### Locating the biaxial strain in the (110) plane at which AlBN2 (P-4m2) reaches a set mean nearest-neighbour distance

The task is to find the biaxial strain in the (110) plane that puts the mean nearest-neighbour distance of AlBN2 (P-4m2) at 1.698 Å, with a tolerance of 0.001 Å. We calculate with PBEsol, using VASP 6.6.1. The available settings are -1, 0, +1 and +2 %. There are no runs at any other setting.

Starting point: 0 %, which gives 1.693 Å. The value so far is too low. Since stretching a crystal usually moves its atoms apart, the next setting to try is +2 %, on the side that this points to. It gives 1.704 Å. A straight line through the last two runs reaches the target at about +0.9 %. The nearest available setting is +1 %, which gives 1.698 Å. That is close enough to 1.698 Å, within the tolerance, so the search ends after three runs.